## Screening crystals with the spinel structure that contain oxygen for a given minimum direct gap

To find which of 9 crystals with the spinel structure that contain oxygen has a minimum direct gap of 3.18 eV within 0.20 eV, we run HSE06@PBE calculations in GPAW, one candidate at a time. All calculations start from structures that had already been relaxed with r2SCAN.

Each candidate's mean atomic mass is known in advance, as the following table shows.

| candidate | mean atomic mass (u) |
|---|---|
| MgRh2O4 | 42.02 |
| Na2MoO4 | 29.42 |
| CdRh2O4 | 54.60 |
| CdAl2O4 | 32.91 |
| Mg2SiO4 | 20.10 |
| ZnRh2O4 | 47.89 |
| ZnAl2O4 | 26.19 |
| Ga2CdO4 | 45.12 |
| In2CdO4 | 58.01 |

Looking at earlier results for crystals with the spinel structure that contain oxygen, a higher mean atomic mass usually comes with a smaller minimum direct gap. The search makes use of this. The first candidate is Mg2SiO4, with a minimum direct gap of 7.06 eV. Since the result is above the target, the next candidate should have a higher mean atomic mass. We pick ZnRh2O4 (47.89 u), which gives 2.65 eV. The last two results, joined by a straight line, suggest a mean atomic mass of about 44.55 u. The closest remaining match is Ga2CdO4, with 45.12 u, giving 3.30 eV. This is the crystal we were looking for, so the search stops here.